The question is this. At which pressure does the volume per atom of La2AlFeO6 (P4/mmm) reach 11.356 Å³, within 0.050 Å³? We answer it with calculations using CHGNet 0.3.0 in the chgnet package. Not every setting can be computed. The runs are limited to 0, 5, 10 and 20 GPa.

Our first run is at 0 GPa. It yields 11.666 Å³.

Here the result is too high. Since pressure lowers the volume per atom, we can tell where to look rather than guess. The next run uses 5 GPa, and it yields 11.377 Å³.

This meets the target of 11.356 Å³ within the tolerance. The search took two runs.